## Strain along [11-20] under uniaxial stress and the volume per atom of ScTe (P6_3/mmc)

At which strain along [11-20] under uniaxial stress does the volume per atom of ScTe (P6_3/mmc) reach 24.29 Å³, within 0.02 Å³? Calculations with PBEsol in VASP 6.6.1 answer this. The available settings are -1.5, 0, +1.5 and +3 %. No others can be used.

The first run, at 0 %, gives 24.41 Å³.

The value so far is too high. It is known that stretching a crystal usually gives it more volume. The next run therefore used −1.5 % and gave 24.29 Å³.

This meets the target of 24.29 Å³ within the tolerance. The search ends after two runs.